For Ta2NbN3 (P-6), we vary the biaxial strain in the (0001) plane until the strain normal to the plane matches −0.42 % to within 0.08 %, calculated with PBEsol in VASP. Only the settings -1.5, -0.75, +0.75 and +1.5 % are admissible for the calculations.

The first run, at −0.75 %, gives 0.41 %. +0.75 % is chosen next because the value is too high and a crystal that is stretched in a plane usually gets thinner across it. This run gives −0.37 %. The result is close enough to the target of −0.42 %, so no further runs are needed.